The volume per atom of Sb2Te2Se (R3m) should come to 30.0 Å³, within 0.1 Å³. I searched for the biaxial strain in the (0001) plane that does this, using PBE+D3(BJ) in VASP. Keep in mind that the settings are limited to -1.6, -0.8, 0, +0.8 and +1.6 %.

First I tried 0 %. The result was 29.5 Å³. The value is too low. From physics, stretching a crystal usually gives it more volume. So the next run uses +0.8 %. The result is 29.7 Å³. Drawing a straight line through the last two points gives about +2.00 %. The closest I could run was +1.6 %, which gave 30.0 Å³. This lies within the tolerance of the target. The search took three runs.

Here are all the runs, in the order I made them.

```
strain (%)	volume per atom (Å³)
0	29.5
0.8	29.7
1.6	30.0
```